## Finding the share of Ni replaced by Pt at which NiSi (Pnma) reached a chosen lattice parameter a

Our goal was a lattice parameter a of 5.40 Å, within 0.02 Å, for NiSi (Pnma). The question was which share of Ni replaced by Pt gave this, and we found out by calculation with PET-OMat-S in UPET 0.3.1. We restricted ourselves to 0, 25, 50, 75 and 100 %, because no calculations could be carried out at any other setting.

As a starting point we chose 75 %. The result was 5.49 Å. The value was above the target, but a single run did not show the direction to move in. We tried 50 % next and got 5.39 Å. That was close enough, and the search ended here.